## Finding the thickness of a film with (001) faces that gives TiSi2 (Cmcm) a chosen work function

For TiSi2 (Cmcm), the task is to locate the thickness of a film with (001) faces that gives a work function of 4.509 eV, with a tolerance of 0.009 eV. The runs are done with PBE in Quantum ESPRESSO. It is worth keeping in mind that the runs are limited to a fixed set of settings, namely 3.6, 5.4, 7.2 and 8.9 Å.

Our first run is at 7.2 Å. It gives 4.430 eV. That is too low, and a single run does not show which way to move, so a second run follows at 8.9 Å. It gives 4.503 eV. This is within the tolerance of the target, so the search ends here.